We search for the biaxial strain in the (10-10) plane that brings the mean nearest-neighbour distance of Al3Ga5As4P4 (R3m) to 2.406 Å ± 0.002 Å, using PBEsol in VASP. Only -1, 0, +1 and +2 % can be used as settings for the runs.

The first run, at +1 %, gives 2.403 Å. Because stretching a crystal usually moves its atoms apart, a value that is too low points to +2 % as the next setting. That run gives 2.411 Å. No setting meets the target. Adjacent settings +1 % and +2 % give results on either side of 2.406 Å, neither within the tolerance. With 2.403 Å, +1 % is the closer of the two. A linear estimate between them places the target at about +1.4 %.